## Biaxial strain in the (0001) plane needed to reach a target density in NaBeSb (P6_3/mmc)

At which biaxial strain in the (0001) plane does the density of NaBeSb (P6_3/mmc) reach 3.86 g/cm³, within 0.01 g/cm³? This is answered here by calculations with SevenNet-0+D3(BJ) in SevenNet 0.13.0. The data set covers the settings -2.4, -1.6, -0.8 and 0 % and no others.

Run one is made at −1.6 %. It gives 3.92 g/cm³. The value so far is too high. Since stretching a crystal usually lowers its density, the next setting to try is 0 %, which gives 3.86 g/cm³. The value is within the tolerance, which completes the search after two runs.